Selecting among crystals of space group Imm2 by maximum zone-centre phonon frequency without LO shift

Which of 8 crystals of space group Imm2 has a maximum zone-centre phonon frequency without LO shift of 733 cm⁻¹, within 20 cm⁻¹? We answer this by calculating the maximum zone-centre phonon frequency without LO shift of one candidate after another with PET-OMat-S in UPET.

Earlier calculations provide the mean nearest-neighbour distance of each candidate, listed as follows.

\begin{tabular}{lr}
\hline
candidate & mean nearest-neighbour distance (Å) \\
\hline
Cd3Pb2SeS4 & 2.678 \\
Al2GaSb3 & 2.694 \\
Ta2NbMnO8 & 2.004 \\
ZrHfNbN3 & 2.235 \\
TiW3N2 & 2.117 \\
Ga2InAsP2 & 2.436 \\
Ta2W2CN3 & 2.206 \\
CaZrSi2As2 & 2.616 \\
\hline
\end{tabular}

Earlier results for crystals of space group Imm2 link a larger mean nearest-neighbour distance to a lower maximum zone-centre phonon frequency without LO shift in most cases, and the candidates are chosen accordingly.

We start with Ga2InAsP2, which gives 348 cm⁻¹.

To raise the result, we select Ta2NbMnO8, with a smaller mean nearest-neighbour distance of 2.004 Å. Its value is 791 cm⁻¹.

A straight line through the two most recent results meets the target at a mean nearest-neighbour distance near 2.061 Å. The nearest remaining candidate, TiW3N2 with 2.117 Å, gives 564 cm⁻¹.

No untried candidate has a mean nearest-neighbour distance in the interval from 2.004 Å to 2.117 Å, which is where the results and the search rule locate the wanted crystal. The search therefore stops here. The nearest result was that of Ta2NbMnO8, 791 cm⁻¹.